Which of 13 crystals of space group R-3m has a maximum zone-centre phonon frequency without LO shift of 631 cm⁻¹, within 20 cm⁻¹? The maximum zone-centre phonon frequency without LO shift is calculated for one candidate at a time, with PBE in the unnamed plane-wave code. For each candidate, the volume per atom is already known from earlier calculations. The values are:

```
candidate  volume per atom (Å³)
Mg4ZnO5                   9.730
Nb2CN                    11.132
Cr7W6                    13.749
Y3In2N5                  14.027
Sc3In2N5                 12.095
GeSnN2                   13.269
Nb5C2N3                  11.038
CdPbSe2                  26.640
AlAuTe2                  24.598
Cs4PBr                   54.333
Y2ScAlN4                 12.351
CuAg3Br4                 23.532
AlInTe2                  29.188
```

For crystals of space group R-3m, earlier results link volume per atom and maximum zone-centre phonon frequency without LO shift. A larger volume per atom mostly means a lower maximum zone-centre phonon frequency without LO shift. The next candidate is chosen on that basis.

The first candidate is AlAuTe2. Its maximum zone-centre phonon frequency without LO shift comes out as 238 cm⁻¹.

The result is below the target. Mg4ZnO5 has a smaller volume per atom (9.730 Å³) and is tried next. It gives 646 cm⁻¹.

This is the crystal that was looked for. The search ends here.